# VC (rock salt): setting the strain normal to the plane by changing the biaxial strain in the (001) plane

At which biaxial strain in the (001) plane does the strain normal to the plane of VC (rock salt) reach 0.4 %, within 0.1 %? Calculations with PBEsol in Quantum ESPRESSO answer this. Only the values -2, -1, +1 and +2 % can be sampled in the calculations.

At +2 %, the first run gives −0.8 %. The value is too low at this point. We moved to −1 %, since a crystal that is stretched in a plane usually gets thinner across it. The new value is 0.4 %. This result lies close enough to the target of 0.4 %. The search stops after two runs.